The question for this part of the work was at what biaxial strain in the (0001) plane the band gap of Tl3Br2Cl (P-6m2) comes to 2.48 eV, within 0.01 eV. We answered it with rSCAN calculations in GPAW. The geometries entering these calculations come from an earlier relaxation with PBE. Only the settings -2.4, -1.2, 0, +1.2 and +2.4 % were available for runs, and no values between them have been computed.

We began at +2.4 % and obtained 2.37 eV.

After the first run, made at an extreme of the range, came out too low, the direction of the search was fixed, and the following run at 0 % produced 2.43 eV.

Following a straight line through the previous two results, we expected to meet the target at about -2.0 %. The closest available setting, -2.4 %, gave 2.48 eV.

That is close enough to the target of 2.48 eV, and no further runs were needed.